### The shear modulus of crystals that contain carbon: locating a crystal with a wanted value

The question is which of 13 crystals that contain carbon has a shear modulus of 45.8 GPa, within 6.0 GPa. It is answered by calculating the shear modulus of the candidates one by one, with PBE in CP2K. Earlier calculations have provided the formation energy of all candidates. They are collected in the following table.

| candidate | structure | formation energy (eV/atom) |
|---|---|---|
| Ge3C | P-4m2 | 0.5486 |
| ScTaC2 | R-3m | -0.7828 |
| ZrHfC2 | P4/mmm | -1.0078 |
| HfNbC2 | P4/mmm | -0.8388 |
| VWC2 | P-6m2 | -0.2153 |
| WC | wurtzite | 0.3951 |
| SiSnC2 | P3m1 | 0.4976 |
| Rb2PtC2 | P-3m1 | -0.1138 |
| Hf3SnC4 | P-43m | -0.0368 |
| Ti4C3N | Pm-3m | -1.1696 |
| LaC2 | I4/mmm | -0.1838 |
| TiNbPC | P4/mmm | -0.5839 |
| Hf2PC | P-3m1 | -1.0127 |

Among crystals that contain carbon, a higher formation energy has mostly been found together with a lower shear modulus in earlier results. The search is guided by this rule.

1. To begin with, the shear modulus of TiNbPC is calculated. It is 124.3 GPa.
2. The result lies above the target. For this reason Hf3SnC4 is taken next, as its formation energy is higher (-0.0368 eV/atom). A value of 44.5 GPa is obtained.

Since the result is close enough to the target, 45.8 GPa, this crystal is taken as the answer.